Which of 12 crystals of space group P4/mmm has a Debye temperature of 345 K, within 10 K? We calculate the Debye temperature one candidate at a time with MACE-MPA-0 in MACE 0.3.16.

Earlier calculations give the mean nearest-neighbour distance of each candidate, listed below.

| candidate | mean nearest-neighbour distance (Å) |
|---|---|
| Sr2ZrHfO6 | 2.25 |
| Fe5Co4Pt | 2.49 |
| Sr2GePbO6 | 2.13 |
| Ba2SrPbO | 2.92 |
| TaNbCN | 2.22 |
| ScAl2BiO6 | 2.00 |
| InPbSe2 | 3.04 |
| TaAl2Rh | 2.75 |
| Al5CoRu4 | 2.58 |
| ZrTaGe2 | 2.66 |
| CrIr | 2.65 |
| SrMgTe2 | 3.21 |

Earlier results for crystals of space group P4/mmm show that those with a larger mean nearest-neighbour distance mostly have a lower Debye temperature, which guides our choice among them. We start with Al5CoRu4, which gives 554 K. To bring the value down, the search moves to a larger mean nearest-neighbour distance and takes SrMgTe2 (3.21 Å), which gives 232 K. Fitting a straight line to the last two results gives a mean nearest-neighbour distance near 2.99 Å. Running InPbSe2, at 3.04 Å, yields 176 K. Against expectation, InPbSe2 moved the result away from the target. The mean nearest-neighbour distance is clearly only part of the picture, and we continue. Since the value falls short, we try CrIr, whose mean nearest-neighbour distance is smaller at 2.65 Å. It gives 473 K. A straight line through the last two results puts the target at a mean nearest-neighbour distance of about 2.82 Å. The closest remaining candidate is TaAl2Rh (2.75 Å), which gives 344 K. With this result the crystal meets the target of 345 K, and we stop after five runs.